Finding the pressure that gives Mg5PbSe3S3 (Cm) a chosen volume per atom

The goal is the pressure at which Mg5PbSe3S3 (Cm) has a volume per atom of 24.320 Å³, to within 0.200 Å³. Each run uses r2SCAN in VASP 6.6.1. Runs are possible only at 0, 2, 4 and 8 GPa.

We start at 0 GPa and get 26.085 Å³.

Current value: too high. Because pressure lowers the volume per atom, we move to 4 GPa. Result: 24.276 Å³.

This meets the target, 24.320 Å³, within the tolerance. The search took two runs.